The aim here is to find the share of In replaced by Tl at which the lattice parameter a of InI (single layer) comes to 7.06 Å, within 0.01 Å. Each step is a PBE calculation run in GPAW 26.7.0. Calculations are available only at 0, 33.3, 50, 83.3 and 100 %, so the answer has to be one of these settings.

A first calculation at 50 % yields 7.03 Å. This is too low, and a single run does not tell us which way to move, so a second run is made at 0 %. It gives 6.99 Å. Drawing a straight line through the last two results, we expect the target near 87 %. We therefore run at 83.3 %, the closest available setting, and obtain 7.06 Å. This lies within the tolerance, so 7.06 Å counts as reached after three runs in total.